I want the strain along [010] under uniaxial stress at which MgCd2SnO4 (Amm2) has a volume per atom of 14.937 Å³, to within 0.010 Å³. The runs are PBE+D3(BJ) calculations in Quantum ESPRESSO. Runs are possible at -2, -1, 0, +1 and +2 % only, so I have to work with those points.

Run 1, at −1 %, gives 14.837 Å³. Stretching a crystal usually gives it more volume. With the current value too low, that points me to 0 %, and the run there gives 14.908 Å³.

Closer, but not there yet. I go on to +2 %, which gives 15.040 Å³. The target is bracketed by 0 % and +2 %. Next run at +1 %: 14.978 Å³. Search finished with no setting inside the tolerance. 0 % and +1 % sit next to each other and their results enclose 14.937 Å³. The better of the two is 0 %, giving 14.908 Å³. A straight line through both results crosses 14.937 Å³ at about +0.4 %.